Here the task is to find which biaxial strain in the (001) plane gives SiO2 (rutile) a band gap of 7.98 eV, within 0.04 eV, and TASK calculations in GPAW 26.7.0 do the work. The crystal structures were relaxed beforehand with PBEsol, and these calculations start from those structures. What we have to work with is a fixed set of settings, namely -3, -2, -1 and 0 %.

First we try 0 %. That gives 7.91 eV. An extreme setting was tried first, and its value is too low. The search therefore moves to the remaining side, starting with -1 %, which yields 8.10 eV. So -1 % and 0 % sit next to each other in the list of settings, and the target, 7.98 eV, falls between their results, yet neither is close enough. The best we can do is 0 %, which gives 7.91 eV. Drawing a straight line between the two results, the target would be reached at about -0.4 %.